At which pressure does the lattice parameter a of TiMoN2 (P6_3/mmc) reach 2.80 Å, within 0.01 Å? Calculations with r2SCAN in the unnamed plane-wave code answer this. The available runs use 0, 4, 8, 12 and 16 GPa, and nothing lies in between.

A first run at 0 GPa returns 2.85 Å. So far the value is too high. We know that pressure usually shortens the lattice parameters. This points to 4 GPa as the next setting, and it yields 2.84 Å.

The last two runs, joined by a straight line, point to about 20.0 GPa. At 16 GPa, the nearest available setting, we find 2.80 Å. The result falls within the tolerance, which completes the search.